I look for the biaxial strain in the (100) plane at which the mean nearest-neighbour distance of Si2Ge3Pb (Cm) comes to 2.463 Å, within 0.001 Å, using PBEsol in the unnamed code. I could only run the calculations at 0, +0.75, +1.5 and +2.25 %.

My first run is at 0 % and yields 2.444 Å. The value so far is too low. Since stretching a crystal usually moves its atoms apart, I moved to +0.75 %, which gave 2.450 Å.

From a straight line through the last two points, the target should lie at about +2.37 %. The closest setting I can use is +2.25 %, and it gives 2.463 Å. This falls within the tolerance, so I ended the search.